Here is the search for an effective electron mass of 0.616 mₑ, within 0.030 mₑ, among 10 crystals of four elements. Each candidate was calculated in turn with r2SCAN in VASP. For each candidate, the band gap is known from previous calculations:

| candidate | band gap (eV) |
|---|---|
| Cs2Rb2Br2O (I4/mmm) | 0.7 |
| SrSc2HfO6 (P4/mmm) | 2.0 |
| Zr2NbVO8 (I-4) | 0.9 |
| BaCaZr2O6 (I-42m) | 4.2 |
| BeIn2P2S (P-6m2) | 0.5 |
| Cd4Hg2SeS5 (P3m1) | 0.3 |
| Sr2ZrHfO6 (I4/m) | 4.4 |
| Al5Ga3Sb4As4 (Pm) | 0.4 |
| Y2GaInN4 (Pm) | 1.0 |
| Mg2InAgSe4 (I-42m) | 1.7 |

Among crystals of four elements, a larger band gap has mostly gone with a larger effective electron mass in earlier results. That steered which candidate I picked next.

1. I started with Cd4Hg2SeS5, which gave 0.070 mₑ.
2. That is too low, so the next candidate needed a larger band gap: SrSc2HfO6, with 2.0 eV. It gave 0.694 mₑ.
3. The last two results, joined by a straight line, point to a band gap of about 1.8 eV. Among those left, Mg2InAgSe4 is closest with 1.7 eV. Its result was 0.169 mₑ.

Unfortunately, the search ended without finding it. What the results and the search rule point to is a band gap between 1.7 eV and 2.0 eV, and there is no untested candidate left in that range. The closest value was that of SrSc2HfO6, at 0.694 mₑ.